The task: find the pressure that gives Ba2ZrTiO6 (P4/mmm) a band gap of 2.308 eV, within 0.005 eV. We use r2SCAN in VASP 6.6.1. A relaxation with PBEsol precedes these calculations and supplies the structures. Only the settings 0, 2, 4, 6 and 8 GPa are available for a run, and the search stays within them.

At 0 GPa, the first calculation yields 2.239 eV. The search starts at the end of the available range, but the value there is too low. As a result, every remaining candidate lies on one side, and 2 GPa comes next. It yields 2.269 eV.

From a straight line through the last two points, the target lies at about 4.6 GPa. The nearest setting, 4 GPa, gives 2.298 eV. The last step goes the right way but not far enough, so we move on to 6 GPa. It gives 2.325 eV. Neither 4 GPa nor 6 GPa reaches the target within the tolerance, although their results lie on either side of 2.308 eV, and no setting exists between them. The search therefore reports 4 GPa, the closer of the two, with 2.298 eV. Connecting the two results by a straight line gives about 4.7 GPa for the target.